Using MACE with MACE-MPA-0, we go through 11 crystals of space group Cmmm, one at a time, to find a transverse speed of sound of 3.426 km/s within 0.090 km/s.

Below, each candidate is listed with its mean atomic mass, which we already know.

| candidate | mean atomic mass (u) |
|---|---|
| TaRuO4 | 57.67 |
| SnPb3Se4 | 132.02 |
| SiGe2SnO8 | 35.00 |
| NbW | 138.37 |
| ZnCdO2 | 52.45 |
| NbGeO4 | 38.26 |
| Co2WMo | 99.41 |
| Co3Cu | 60.09 |
| BaSrHf2O6 | 67.79 |
| Sr3HfTa2O9 | 63.15 |
| SnPb3S4 | 108.57 |

We let earlier results for crystals of space group Cmmm guide the choice. In those, the ones with a higher mean atomic mass mostly have a lower transverse speed of sound.

1. We start with Co2WMo, whose transverse speed of sound comes out as 2.843 km/s.
2. That is too low, so the next candidate should have a lower mean atomic mass: BaSrHf2O6, with 67.79 u. It gives 3.479 km/s.

This is close enough, so the search ends with this crystal after two runs.